So here's the problem: of 11 crystals of three elements, which one has a band gap of 0.856 eV, to within 0.100 eV? We'll compute the band gap one candidate at a time, with PBE in VASP.

Earlier calculations give us the formation energy for each candidate. They are collected here:

```
candidate,formation energy (eV/atom)
Fe2CoPt (R3m),0.020
WPbO4 (I4_1/amd),-1.916
Sr4Te3Se (Pm-3m),-1.798
RbNbN2 (R-3m),-0.594
ZrTiO4 (P2_1/m),-3.191
Na5I2Cl3 (C2/m),-1.616
HfCrN2 (P-3m1),-0.873
CdNi3N (Pm-3m),-0.071
K4CdP2 (R-3m),-0.364
Hg4CBr4 (I4/mmm),0.297
Nb6AlIn (Pm-3),-0.081
```

Among crystals of three elements, a higher formation energy has mostly gone with a smaller band gap in earlier results, so we can use the formation energy as a guide. Let's begin with Fe2CoPt. Its band gap is 0.000 eV. Since that's too low, we look for a lower formation energy. For K4CdP2 the formation energy is −0.364 eV/atom, and the result is 0.824 eV. Since the result is within the tolerance of the target value, this is the crystal we wanted.